**Matching a required maximum zone-centre phonon frequency without LO shift within crystals of space group R-3m**

Among 14 crystals of space group R-3m, we look for one whose maximum zone-centre phonon frequency without LO shift equals 393.89 cm⁻¹ within 20.00 cm⁻¹. UPET calculates the maximum zone-centre phonon frequency without LO shift at the PET-OMAD-S level for one candidate at a time. We already know the bulk modulus of each candidate from earlier calculations, listed here.

```
candidate   bulk modulus (GPa)
ZnPbSe2                  61.84
InSbTe2                  33.97
Ba2CuClO2                43.76
CoPdO2                  224.16
Ba2CuBrO2                43.32
Ba2CuIO2                 40.68
Hf2AgN3                 186.56
YAlN2                   200.03
Li3Ga2                   38.55
InCuO2                  132.16
Lu4Ag2AuIr              100.37
Hf4TaC5                 244.91
NaScS2                   53.28
KTlO2                    77.78
```

Within crystals of space group R-3m, a higher bulk modulus mostly means a higher maximum zone-centre phonon frequency without LO shift, as earlier results show. This trend steers the selection.

The search begins with Hf4TaC5. Its maximum zone-centre phonon frequency without LO shift comes out at 679.56 cm⁻¹.

That is too high, so the next candidate has a lower bulk modulus: InCuO2, at 132.16 GPa. It gives 651.03 cm⁻¹.

To bring the value down, we pick a crystal with a lower bulk modulus, Ba2CuBrO2 at 43.32 GPa. It gives 639.71 cm⁻¹.

The result exceeds the target. We move to a lower bulk modulus and take InSbTe2 (33.97 GPa), which yields 127.95 cm⁻¹.

To raise the value, we pick a crystal with a higher bulk modulus, Ba2CuIO2 at 40.68 GPa. It gives 637.92 cm⁻¹.

Above target. Next comes Li3Ga2, with a lower bulk modulus (38.55 GPa), and the result is 392.87 cm⁻¹.

That value meets the target, which identifies this crystal and ends the search.